The task is to find the strain along [110] under uniaxial stress at which ZnSe (zinc blende) has a mean nearest-neighbour distance of 2.4653 Å, within 0.0007 Å. I use PBE calculations in GPAW for it. Keep in mind that the setup allows -2.4, -1.2, 0, +1.2 and +2.4 % and nothing else.

The first run, at 0 %, gives 2.4798 Å.
The value so far is too high. Since stretching a crystal usually moves its atoms apart, I move to -1.2 %, which gives 2.4726 Å.
Drawing a straight line through the last two results, I expect the target near -2.4 %. I run the nearest available setting, -2.4 %, and get 2.4658 Å.
That result is close enough to 2.4653 Å, and the search ends after three runs.